From a set of 14 films with (11-20) faces that contain selenium, a crystal with a minimum direct gap of 2.54 eV, within 0.07 eV, is to be found. For this, r2SCAN calculations in VASP are carried out on one candidate after another. The following table gives, for each candidate, the mean nearest-neighbour distance taken from earlier calculations.

| candidate | crystal structure | film | mean nearest-neighbour distance (Å) |
|---|---|---|---|
| Zn2CdSe3(11-20) | P3m1 | 6.1 Å | 2.440 |
| MgPbSe2(11-20) | R-3m | 6.1 Å | 2.718 |
| MgSnPbSe3(11-20) | P3m1 | 8.3 Å | 2.689 |
| Pb2SeS(11-20) | R-3m | 4.3 Å | 2.742 |
| Cd4Te2SeS(11-20) | R3m | 8.8 Å | 2.641 |
| Zn2BeSeS2(11-20) | P3m1 | 5.6 Å | 2.197 |
| ZnBeCdSe3(11-20) | P3m1 | 5.9 Å | 2.336 |
| CdSe(11-20) | wurtzite | 4.3 Å | 2.582 |
| SnPb4Se3S2(11-20) | R-3m | 8.5 Å | 2.758 |
| Mg3HgSe2S2(11-20) | P3m1 | 10.4 Å | 2.467 |
| Ge2TeSe(11-20) | R3m | 8.2 Å | 2.626 |
| MgBeSe2(11-20) | P3m1 | 7.8 Å | 2.274 |
| Ca2TeSe(11-20) | R3m | 7.1 Å | 2.834 |
| MgCdSe2(11-20) | R-3m | 7.9 Å | 2.596 |

Among films with (11-20) faces that contain selenium, earlier results indicate that a larger mean nearest-neighbour distance mostly goes with a smaller minimum direct gap. The search uses this as a guide. For SnPb4Se3S2(11-20), the first candidate, the result is 1.21 eV. This is below the target, so a crystal with a smaller mean nearest-neighbour distance is taken next. The choice is Mg3HgSe2S2(11-20), whose mean nearest-neighbour distance is 2.467 Å, and it gives 2.15 eV. The straight line defined by the two most recent results reaches the target at a mean nearest-neighbour distance near 2.346 Å. Accordingly, ZnBeCdSe3(11-20) is calculated next, its mean nearest-neighbour distance of 2.336 Å being the closest among those left. The result is 2.47 eV. This crystal is therefore the one sought, and the search ends here.